The task here is to find, among 13 crystals of space group I-4m2, a crystal whose minimum direct gap is 1.29 eV within 0.20 eV. Each candidate is calculated in turn with PBE in Quantum ESPRESSO.

The table below gives the mean atomic mass of each candidate, which is known beforehand.

```
candidate,mean atomic mass (u)
Cd5Se3S2,86.31
GaB2P3,30.71
Zn5Te3Se2,86.76
TiSi4C5,22.03
YSc2GaN4,38.07
AlB2N3,15.10
Na2TiPbO4,45.63
KGaF4,30.80
La2Ti3ZnO10,40.42
Si4GeSn,50.61
ScAl2Ga4InN8,37.79
Sc2GeTe4,96.13
KScF4,26.67
```

The search is guided by a trend seen in earlier results for crystals of space group I-4m2, namely that those with a higher mean atomic mass mostly have a smaller minimum direct gap.

1. For Sc2GeTe4, the first candidate, the calculation yields 0.21 eV.
2. The result lies below the target, and we therefore turn to a crystal with a lower mean atomic mass: Cd5Se3S2, whose mean atomic mass is 86.31 u. It gives 0.62 eV.
3. Too low. Following the rule of thumb, we move to a lower mean atomic mass and calculate Si4GeSn (50.61 u), which gives 0.30 eV.
4. For Si4GeSn the value has moved the wrong way, although the mean atomic mass suggested otherwise. This is a reminder that the mean atomic mass is only a rough guide, and the search continues. We are below the target, so a crystal with a lower mean atomic mass comes next. For ScAl2Ga4InN8, with 37.79 u, the value is 1.69 eV.
5. Drawing a straight line through the last two results, we expect the target near a mean atomic mass of 41.48 u. The closest remaining candidate is La2Ti3ZnO10 (40.42 u), which yields 2.34 eV.
6. Here the rule of thumb fails, since La2Ti3ZnO10 lies further from the target than before. Other factors besides the mean atomic mass play a part, and the search continues. Since the value is too high, we choose Na2TiPbO4, which has a higher mean atomic mass of 45.63 u. The calculation yields 1.31 eV.

With this value inside the tolerance, the search is complete after six runs, and this crystal is the one sought.